This section describes a search for the share of N replaced by C that brings the lattice parameter a of Si2GeN4 (Pm) to 7.7709 Å, within a tolerance of 0.0030 Å. All runs used PBEsol in VASP. Runs could be performed only at 0, 4.17, 6.25 and 12.5 %.

The search begins at 0 %, with a result of 7.7396 Å. Because the first run was made at an extreme setting and its value came out too low, the search can move in one direction only. With 4.17 %, the result is 7.7610 Å. The linear estimate based on the last two runs is about 6.1 %. At 6.25 %, the nearest setting available, the result is 7.7720 Å. The result falls within the tolerance, which completes the search after three runs.